Using PBEsol in VASP 6.6.1, we went through 11 crystals that contain nitrogen one candidate at a time, looking for one with a formation energy of −0.26 eV/atom, within 0.04 eV/atom.

We start from the volume per atom values of the candidates, which earlier calculations have already provided.

<table>
<tr><th>candidate</th><th>structure</th><th>volume per atom (Å³)</th></tr>
<tr><td>Y3ScGa2N6</td><td>Pmmm</td><td>12.545</td></tr>
<tr><td>Al3In3As2N4</td><td>P3m1</td><td>16.708</td></tr>
<tr><td>YAlInN3</td><td>P4mm</td><td>12.071</td></tr>
<tr><td>YIn4N5</td><td>R-3m</td><td>12.910</td></tr>
<tr><td>AlGa6InN8</td><td>Cm</td><td>11.727</td></tr>
<tr><td>TiTa2CN2</td><td>P-3m1</td><td>10.305</td></tr>
<tr><td>TaW2Mo3N6</td><td>P3m1</td><td>11.780</td></tr>
<tr><td>CsTiCuN2</td><td>P-4m2</td><td>17.319</td></tr>
<tr><td>Al2GaAsN2</td><td>I-4m2</td><td>14.126</td></tr>
<tr><td>Nb2N3</td><td>P-3m1</td><td>10.252</td></tr>
<tr><td>YInN2</td><td>Cm</td><td>13.428</td></tr>
</table>

Among crystals that contain nitrogen, a larger volume per atom has mostly gone together with a higher formation energy in earlier results. This trend guides which candidate we try next. The search starts with TiTa2CN2, which gives −1.25 eV/atom. The result falls short of the target, which points to a larger volume per atom. We therefore take Al3In3As2N4 (16.708 Å³) and obtain −0.28 eV/atom. The result falls within the tolerance, so this is the crystal the search was after.